One of 8 crystals of space group P1 with a Young's modulus of 82.96 GPa, within a tolerance of 2.00 GPa, is sought. The candidates are calculated in turn with PET-OMat-S, using UPET.

The table below lists the volume per atom of the candidates, as obtained in earlier calculations.

| candidate | volume per atom (Å³) |
|---|---|
| AuPtGe2Sn6 | 24.0 |
| Zn2HgSe3 | 23.4 |
| Zn3Cd2HgS6 | 23.1 |
| AlGa3Sb2P6 | 22.2 |
| Li6Sb2SeS5 | 21.2 |
| Al8AgAu4Pt3 | 17.0 |
| Sc2Al6Ga3InP12 | 22.2 |
| CrW4MoN6 | 10.0 |

For crystals of space group P1, a larger volume per atom has mostly been found to go with a lower Young's modulus in earlier results, and the choice of the next candidate is guided accordingly.

As the first candidate, Zn3Cd2HgS6 is taken. Its Young's modulus comes out as 61.15 GPa. Since the value falls short of the target, a candidate with a smaller volume per atom is chosen, namely AlGa3Sb2P6 (22.2 Å³). The calculation yields 83.50 GPa. Since this value lies within the tolerance, the crystal is identified as the one that was sought, two runs having been made in all.